The question here is which strain along [001] under uniaxial stress brings the mean nearest-neighbour distance of Pt (fcc) to 2.780 Å, within 0.002 Å. We answer it with r2SCAN calculations in GPAW. Results can be obtained for -3.6, -2.4, -1.2 and 0 % and nothing in between.

At -2.4 %, the first calculation comes out at 2.775 Å.

With the current value too low, we can use a simple physical fact. Stretching a crystal usually moves its atoms apart. Following this, the search moves to -1.2 % and obtains 2.783 Å.

The target of 2.780 Å turns out to lie in a gap between two neighbouring settings, -2.4 % and -1.2 %. Neither result is within the tolerance, so no setting qualifies. The closer one is -1.2 %, with 2.783 Å, and a straight-line estimate between them places the target at about -1.7 %.